# A target longitudinal speed of sound among crystals that contain oxygen

Among 11 crystals that contain oxygen, we look for a longitudinal speed of sound of 4.114 km/s within 0.200 km/s, computing each candidate with SevenNet-l3i5 in SevenNet.

The mean atomic mass is already known for every candidate. The table lists it:

| candidate | structure | mean atomic mass (u) |
|---|---|---|
| LiHfTiBiO6 | R3 | 53.8 |
| LaTeO | Cmce | 94.2 |
| Ti2SO3 | Amm2 | 29.3 |
| Ba3Ti2NbO9 | P-3m1 | 49.6 |
| Ba2ZrHfO6 | P4/mmm | 64.0 |
| Al4CN2O | I-42m | 20.5 |
| HfTi2Pb3O9 | Pmm2 | 69.3 |
| NaAuO | Cmme | 78.7 |
| La2YAl3O9 | P-3m1 | 39.4 |
| HfSiGe2O8 | Pmmm | 40.0 |
| InCoO3 | cubic perovskite | 44.4 |

Among crystals that contain oxygen, a higher mean atomic mass has mostly gone together with a lower longitudinal speed of sound in earlier results, and the search makes use of this. For Ba2ZrHfO6, the first candidate, we obtain a longitudinal speed of sound of 6.279 km/s. Too high. Next comes LaTeO, with a higher mean atomic mass of 94.2 u. We obtain 4.039 km/s. That is within the tolerance, so the search has found its crystal.